### Selecting crystals that contain manganese by formation energy

The formation energy of 12 crystals that contain manganese is calculated one by one with PBE in the unnamed code until one comes to -2.779 eV/atom within 0.080 eV/atom.

Known values of mean atomic mass for all candidates:

| candidate | structure | mean atomic mass (u) |
|---|---|---|
| MgMnF4 | P4/mmm | 25.87 |
| Mn2SiGe | P2_1 | 52.65 |
| MnO2 | Fd-3m | 28.98 |
| MnCrP2 | P-3m1 | 42.22 |
| TaMnZn | Ama2 | 100.42 |
| MnZnNiO4 | Imma | 34.72 |
| Mn2Rh2Bi3Sb | Pm | 133.05 |
| Mn3FeAs4 | Pm | 65.04 |
| MnCuRh2F12 | P-1 | 34.52 |
| SrMn2O4 | I4_1/a | 37.36 |
| MgMnSe2 | Fd-3m | 59.30 |
| Mn2As | P-62m | 61.60 |

In earlier results for crystals that contain manganese, those whose mean atomic mass is higher mostly have a higher formation energy. The selection follows this rule, restricted to crystals that contain manganese. Starting with MnCuRh2F12, the calculated formation energy is -1.739 eV/atom. The next candidate, MgMnF4, has a lower mean atomic mass of 25.87 u and gives -2.810 eV/atom. This crystal is the one sought, and the search ends after two runs.